**Selection of a crystal by effective hole mass from crystals of four elements**

Which of 9 crystals of four elements had an effective hole mass of 0.4 mₑ, to within 0.1 mₑ, was determined by calculating one candidate at a time with r2SCAN+D3(BJ) in GPAW. The geometries used here came from an earlier relaxation with PBE+D3(BJ).

The minimum direct gap of each candidate was known from earlier calculations and is listed in the table below.

| candidate | minimum direct gap (eV) |
|---|---|
| BiSbTeSe2 (R3m) | 0.555 |
| LiSe2ClO2 (Imm2) | 1.104 |
| AlGa4In3Te8 (P3m1) | 0.808 |
| LiS2ClO2 (Imm2) | 2.486 |
| CuAuO4F2 (C2) | 0.969 |
| SbAsI3Cl3 (P3) | 2.788 |
| LiBiNF (R3m) | 2.040 |
| Na2CaH2Cl2 (P4/mmm) | 3.185 |
| InPTe2S2 (C2) | 0.607 |

Since earlier results for crystals of four elements had mostly paired a larger minimum direct gap with a larger effective hole mass, this relation was used to pick the next candidate. The search started with LiBiNF, for which the result was 1.4 mₑ. A result that high called for a smaller minimum direct gap. The next candidate, InPTe2S2, with a minimum direct gap of 0.607 eV, gave 0.6 mₑ. This was too high, so a crystal with a smaller minimum direct gap came next: BiSbTeSe2, with 0.555 eV. It gave 0.1 mₑ. After three runs, the search was closed with no crystal found. The guiding rule and the earlier results placed the minimum direct gap of the wanted crystal between 0.555 eV and 0.607 eV. No candidate left to try lay in this interval. The nearest value obtained was 0.6 mₑ, for InPTe2S2.